**Screening crystals of space group R3 for a chosen longitudinal speed of sound**

Our task is to find, among 10 crystals of space group R3, a crystal with a longitudinal speed of sound of 5.5 km/s, within 0.1 km/s. Each candidate is calculated in turn with PET-OMat-S, using UPET 0.3.1. From earlier calculations we already know the mean nearest-neighbour distance of each candidate, as listed in the following table.

\begin{tabular}{lr}
\hline
candidate & mean nearest-neighbour distance (Å) \\
\hline
ScRuBi2O6 & 2.1287 \\
ScAlGa3InN6 & 1.9669 \\
Al4NiCu3 & 2.4593 \\
Al5Cu5Ru2 & 2.5326 \\
Al5In4Ni6 & 2.4892 \\
Al7In2Ni6 & 2.4560 \\
MgCdGePbO6 & 2.0106 \\
LaSc2FeO6 & 2.0973 \\
Si5SnC6 & 1.9155 \\
FeRuSb2O6 & 2.0513 \\
\hline
\end{tabular}

Within crystals of space group R3, earlier results show that a lower longitudinal speed of sound is mostly found together with a larger mean nearest-neighbour distance, and we let this guide the choice. Beginning with Al5Cu5Ru2, we find a longitudinal speed of sound of 5.3 km/s. Since the value is too low, the search turns to a smaller mean nearest-neighbour distance, choosing Al5In4Ni6 (2.4892 Å). It gives 5.5 km/s. Since this is within the tolerance of the target, this crystal is the one we were looking for.